## Worked solution: matching the minimum direct gap of NaF (rock salt) by choice of pressure

Problem: at which pressure does the minimum direct gap of NaF (rock salt) reach 9.16 eV, within 0.02 eV? I answer this with B3LYP calculations in VASP. I did not relax the structures again, as this had been done beforehand with PBEsol. For the calculations, I am limited to 0, 1.5, 3 and 4.5 GPa.

Starting at 0 GPa, I get 8.69 eV. I began with the setting at the end of the range. The value there is too low, so the remaining candidates all lie on one side, and I continue with 3 GPa, which gives 9.01 eV. A linear estimate from the last two runs puts the target at about 4.4 GPa. I use the nearest setting, 4.5 GPa, and obtain 9.15 eV. The result lies within the tolerance, and I end the search.